### Search over biaxial strain in the (10-10) plane for a wanted volume per atom of Zr (hcp)

What biaxial strain in the (10-10) plane brings the volume per atom of Zr (hcp) to 22.896 Å³, within 0.070 Å³? This was settled by calculations with PBE, using GPAW. Calculations are restricted to the settings -3, -1.5, 0, +1.5 and +3 %, and no others can be run.

The search was started at 0 %, where 23.267 Å³ was obtained. It is known that stretching a crystal usually gives it more volume. With the current value too high, the search was therefore moved to -3 %, where 22.589 Å³ was found.

By a linear estimate through the last two runs, about -1.6 % would be needed. At -1.5 %, the nearest setting available, 22.924 Å³ was obtained. This agrees with the target of 22.896 Å³ within the tolerance. In total, three runs were made.

The table below gives every run mentioned above, in the sequence in which it was carried out.

| strain (%) | volume per atom (Å³) |
|---|---|
| 0 | 23.267 |
| -3 | 22.589 |
| -1.5 | 22.924 |